This search covers 9 crystals of four elements. The aim is a mean nearest-neighbour distance of 2.571 Å, within 0.020 Å, calculated with PBE in VASP 6.6.1, one crystal after another.

The mean atomic mass is already known for every candidate:

| candidate | mean atomic mass (u) |
|---|---|
| Pd6Bi3SbSe4 (Cm) | 121.7 |
| BaZrAl2S6 (I-42m) | 47.5 |
| AlIn3Cd2O8 (R-3m) | 51.7 |
| TaNb3Sb2As2 (Cm) | 106.6 |
| Sr2NbSnO6 (P4/m) | 48.3 |
| NbMnAlCo (F-43m) | 58.4 |
| BaHfBiAs (R3m) | 149.9 |
| Ta2AgHO6 (R3) | 56.7 |
| MnFe4CoNi2 (P4/mmm) | 56.8 |

Within crystals of four elements, earlier results show that a higher mean atomic mass mostly means a larger mean nearest-neighbour distance. The search relies on this rule for these crystals only.

BaHfBiAs goes first, with a mean nearest-neighbour distance of 2.971 Å. Too high. We pick TaNb3Sb2As2 with a lower mean atomic mass of 106.6 u and obtain 2.670 Å. Above target, so a lower mean atomic mass is next: MnFe4CoNi2 (56.8 u) gives 2.467 Å. That is too low, so we move to a crystal with a higher mean atomic mass: NbMnAlCo, at 58.4 u. It gives 2.573 Å. This crystal fits 2.571 Å, so the search closes after four runs.